For CaAl9Pt2 (P6/mmm) we ask which biaxial strain in the (0001) plane gives an in-plane stress of -4.3 GPa within 0.4 GPa. The answer comes from a series of PBE calculations carried out in GPAW 26.7.0. We can only run the calculation at the following settings: -2, -1, +1 and +2 %.

At +1 %, the starting point, the result is 2.0 GPa. So far the result is too high. We know that more stretching needs more tensile stress, and this tells us which side to move to. The next setting is -1 %, and it gives -2.2 GPa. Fitting a straight line through the last two results gives about -2.0 %. The next run is at -2 %, as close as we can get, and it gives -4.3 GPa. Since this lies within the tolerance, we stop here.